## Adjustment of biaxial strain in the (0001) plane toward a set strain normal to the plane for CoRh (P3m1)

At which biaxial strain in the (0001) plane does the strain normal to the plane of CoRh (P3m1) come to 0.853 %, within 0.200 %? This was answered with PBEsol calculations in VASP 6.6.1. Runs were possible only at -2.4, -1.2, +1.2 and +2.4 %.

A first calculation at -2.4 % returned 1.532 %. The last value came out too high. As a crystal that is stretched in a plane usually gets thinner across it, the appropriate side was clear, and +1.2 % produced -0.764 %. A linear estimate from the last two runs put the target near -1.3 %. The run at -1.2 %, the closest setting available, gave 0.768 %. This was within the tolerance, and the search for 0.853 % ended after three runs.

All runs described above are listed below in the order in which they were made.

| strain (%) | normal strain (%) |
|---|---|
| -2.4 | 1.532 |
| 1.2 | -0.764 |
| -1.2 | 0.768 |